# Search for the biaxial strain in the (001) plane that gives Ti2WMoSi4 (Pmm2) a target volume per atom

At which biaxial strain in the (001) plane does Ti2WMoSi4 (Pmm2) have a volume per atom of 14.760 Å³? A deviation of up to 0.030 Å³ is accepted. The search uses PBEsol calculations run in the unnamed plane-wave code. Only the settings -3, -1.5, 0, +1.5 and +3 % are available for runs.

The first run is made at -1.5 %. It gives 14.171 Å³. Status: the value is too low. Known relation: stretching a crystal usually gives it more volume. Next setting: +1.5 %. Result: 14.522 Å³. Drawing a straight line through the last two runs puts the target at about +3.5 %. The run is made at +3 %, as close as possible. It gives 14.748 Å³. This matches the target of 14.760 Å³ closely enough. The search ends.